Selecting among crystals with the spinel structure by band gap

This part of the data set looks for a crystal among 8 crystals with the spinel structure whose band gap is 3.24 eV, to within 0.10 eV. Candidates are calculated one after the other with revPBE in FLEUR MaX-R8.1. Structural relaxation was done in a separate, earlier step with PBEsol, and the values here were computed on the resulting structures. Before any calculation of the target property, the mean atomic mass of every candidate was already available, as listed below.

```
candidate  mean atomic mass (u)
ZnIn2O4                      51
Mg2SiO4                      20
Sc2ZnO4                      31
ZnGa2O4                      38
Lu2CdSe4                    111
Ge2SiN4                      33
Zn2SiO4                      32
ZnAl2O4                      26
```

Among crystals with the spinel structure, earlier results indicate that a higher mean atomic mass mostly goes with a smaller band gap, so the search was steered by the mean atomic mass of each candidate.

1. The search starts with Zn2SiO4, whose band gap comes out at 2.68 eV.
2. The value falls short, so Mg2SiO4 is calculated next, as its mean atomic mass of 20 u is lower. This gives 5.13 eV.
3. According to a linear estimate based on the last two results, a mean atomic mass of about 29 u should meet the target. Of the remaining candidates, Sc2ZnO4 lies closest at 31 u, and the calculation returns 3.17 eV.

With 3.17 eV, Sc2ZnO4 meets the target of 3.24 eV after three runs.